Among 9 crystals that contain niobium, which one reaches a formation energy of -2.83 eV/atom, within 0.08 eV/atom? We calculate the formation energy with PBEsol in Quantum ESPRESSO 7.5, candidate by candidate.

The mean nearest-neighbour distance of every candidate is known from earlier calculations. Here they are.

| candidate | mean nearest-neighbour distance (Å) |
|---|---|
| Ta3NbW2C6 (P-62m) | 2.217 |
| Hf3Nb3CN5 (P2/m) | 2.198 |
| Ti2TaNbN4 (R3m) | 2.130 |
| K3TaNbSbO9 (Amm2) | 2.149 |
| NbW2MoC4 (Pmm2) | 2.179 |
| Ti3Nb3Al2C4 (P3m1) | 2.251 |
| Nb3Hg (Pm-3n) | 2.691 |
| NbVSe2O2 (Cmmm) | 2.155 |
| TaNbO5 (Pm) | 1.918 |

Earlier results for crystals that contain niobium show a trend. Those with a larger mean nearest-neighbour distance mostly have a higher formation energy. We use this to guide the choice. We start with Nb3Hg. The result is 0.06 eV/atom. The last result is too high. So the next candidate has a smaller mean nearest-neighbour distance: Ti2TaNbN4, at 2.130 Å. It gives -1.56 eV/atom. The result is too high. TaNbO5 has a smaller mean nearest-neighbour distance, namely 1.918 Å. It comes out at -2.80 eV/atom. This is the crystal we were looking for. Its result matches the target, -2.83 eV/atom.